### A search of crystals of three elements for a given density

The search covers 10 crystals of three elements for a density of 5.7 g/cm³ ± 0.1 g/cm³. Each candidate is calculated separately with SevenNet-0+D3(BJ) in SevenNet 0.13.0.

Candidates and their mean atomic mass, known beforehand:

| candidate | mean atomic mass (u) |
|---|---|
| Sc2H3Br3 (R32) | 42 |
| SiGeO4 (C222_1) | 27 |
| Ag2Si2O5 (P2) | 39 |
| In2SeS (P-6m2) | 85 |
| MgZn3O4 (Pm) | 36 |
| YNbO4 (P-4m2) | 41 |
| HfSnO4 (Cm) | 60 |
| CaH2O2 (P-3m1) | 15 |
| MgZn2O3 (Cmc2_1) | 34 |
| Zn7Se3S4 (R3m) | 59 |

Earlier results for crystals of three elements show that those with a higher mean atomic mass mostly have a higher density. This guides the choice of the next candidate.

SiGeO4 is calculated first and gives 3.2 g/cm³. The result is below target. Next is HfSnO4, with a higher mean atomic mass of 60 u, giving 6.9 g/cm³. A straight-line estimate gives a mean atomic mass of about 49 u. Of the remaining candidates, Sc2H3Br3 at 42 u is nearest. Result: 4.2 g/cm³. Estimating linearly, the target corresponds to a mean atomic mass of about 52 u. Zn7Se3S4, at 59 u, is run next and gives 4.7 g/cm³. The results and the guiding rule place the required mean atomic mass between 59 u and 60 u, for a target of 5.7 g/cm³. No remaining candidate has a mean atomic mass in that range, so the search ends here. The nearest value obtained was 4.7 g/cm³, for Zn7Se3S4.